We determine, through calculations with optPBE-vdW in VASP, the pressure at which the band gap of CSO (R3m) equals 3.82 eV within 0.04 eV. Runs were possible at 0, 2, 4, 6 and 8 GPa and at no other settings, which limits the question to these points.

A first calculation at 6 GPa gives 3.95 eV. The result lies above the target, and with only one run the direction is unknown, so a second run follows at 8 GPa, giving 3.80 eV. The result falls within the tolerance, which ends the search after two runs.